## Which share of Ga replaced by Tl gives Ga5In3C6 (Pm) the required lattice parameter c

PBEsol calculations in VASP 6.6.1 locate the share of Ga replaced by Tl that gives Ga5In3C6 (Pm) a lattice parameter c of 10.233 Å, within 0.040 Å. The available runs cover 0, 20, 60, 80 and 100 % and no settings in between.

We start at 0 % and obtain 9.553 Å.

The search opens at the extreme end of the range, and the result there is too low. That leaves settings on one side only. We run 60 % next and obtain 9.894 Å.

We need to go further in the same direction and run 100 %, which returns 10.434 Å.

The straight line through the two latest runs hits the target at about 85 %. We take 80 %, the nearest setting, and obtain 10.220 Å.

This meets the target: 80 % gives 10.220 Å, after four runs.